**Which of the bismuth-doped crystals has the desired change in volume per atom?**

Among 12 bismuth-doped crystals, the search is for a crystal with a change in volume per atom of 5.42 %, allowing 0.20 %. Each candidate's change in volume per atom is computed in turn with PBE+D3(BJ) in VASP. Previous calculations have established the distance to the site's neighbours of all the candidates, which are summarised in the table below.

```
candidate	crystal structure	defect	mean distance to neighbours (Å)
WMo3Te4Se4	P3m1	Bi-doped, cell of 36 atoms	2.88
HfTiS4	P-3m1	Bi-doped, cell of 24 atoms	2.96
Mo4SeS7	Pm	Bi-doped, cell of 24 atoms	2.63
Mo4TeSeS6	Pm	Bi-doped, cell of 24 atoms	2.87
ZrTe2	CdI2 type	Bi-doped, −0.75% biaxial strain in the (0001) plane, cell of 27 atoms	3.02
GaSe	R3m	Bi-doped, cell of 28 atoms	2.68
VW2MoS8	Pmm2	Bi-doped, cell of 24 atoms	2.62
ZrSnTeSe3	P3m1	Bi-doped, cell of 24 atoms	2.86
Te	P3_121	Bi-doped, +1.2% biaxial strain in the (0001) plane, cell of 27 atoms	2.99
TaMo3Te2S6	P-6m2	Bi-doped, cell of 36 atoms	2.91
WMo3Se8	Pmm2	Bi-doped, cell of 24 atoms	2.76
TiPtTe3S	Pm	Bi-doped, cell of 24 atoms	2.85
```

Among bismuth-doped crystals, previous calculations indicate that a larger distance to the site's neighbours usually goes with a smaller change in volume per atom. This trend informs which candidate to examine next.

For Bi-doped TiPtTe3S, the first crystal examined, the result is 0.19 %. The result falls short of the target, and the search turns to a smaller distance to the site's neighbours. The choice is Bi-doped Mo4SeS7, at 2.63 Å, which yields 5.00 %. Too low, then. Moving to a smaller distance to the site's neighbours leads to Bi-doped VW2MoS8 (2.62 Å), for which the calculation returns 5.72 %. The results gathered so far, read alongside the guiding rule, place the distance to the site's neighbours of the sought crystal somewhere between 2.62 Å and 2.63 Å. No untested candidate sits within those bounds, and so the search ends here. The closest value came from Bi-doped VW2MoS8, with 5.72 %.